One candidate at a time, LDA runs in Quantum ESPRESSO look for a crystal among 11 single layers with an electron affinity of 4.7 eV, within 0.1 eV. Before these calculations, the crystal structures had been relaxed with PBE+D3(BJ). From earlier calculations, the candidates have the following band gaps:

| candidate | band gap (eV) |
|---|---|
| CdI2 | 2.2 |
| ZrNCl | 1.9 |
| MgAl2S4 | 2.0 |
| P | 0.6 |
| MoSe2 | 1.6 |
| InTe | 1.4 |
| Al2SeS | 2.0 |
| In4Te2SeS | 1.3 |
| Mg4H2O5 | 2.7 |
| HfTiS4 | 0.3 |
| HgSO4 | 2.1 |

Among single layers, those whose band gap is larger have mostly shown a smaller electron affinity in earlier results. The search uses this as a guide. The first candidate, InTe, gives 4.2 eV. Since the result falls short of the target, the next candidate is chosen with a smaller band gap. This is In4Te2SeS, with a band gap of 1.3 eV, and its calculation yields 4.6 eV. With 4.6 eV, In4Te2SeS meets the target of 4.7 eV after two runs.